Screening crystals that contain sulfur for a given band gap

Using GPAW with r2SCAN+D3(BJ), we calculate the band gap of 11 crystals that contain sulfur one at a time until one comes within 0.1 eV of 0.6 eV. The structures used here come from a prior relaxation with PBEsol.

We already know the mean atomic mass of each candidate, collected in the table below.

| candidate | mean atomic mass (u) |
|---|---|
| CuBiS2 (Pnma) | 84 |
| CdHgS2 (P6_3mc) | 94 |
| Hg4TeSeS2 (P3m1) | 134 |
| Mg2HgSeS2 (P3m1) | 65 |
| Zn4Se3S (P-4m2) | 66 |
| Li2SO4 (Cmcm) | 16 |
| Cd3Hg3Se5S (P3m1) | 114 |
| AlCdSbS4 (I-4) | 56 |
| Ca2SO (P4/mmm) | 32 |
| ZnHg3TeSe2S (Pm) | 123 |
| Ga2SeS (Pmn2_1) | 63 |

For crystals that contain sulfur, a higher mean atomic mass has mostly gone along with a smaller band gap in earlier results. That trend guides which candidate to try.

We begin with Mg2HgSeS2, whose band gap comes out as 1.5 eV. The last result is too high, which points to a crystal with a higher mean atomic mass. For CuBiS2, with 84 u, we get 0.7 eV. That settles it: this is the crystal the search set out to find.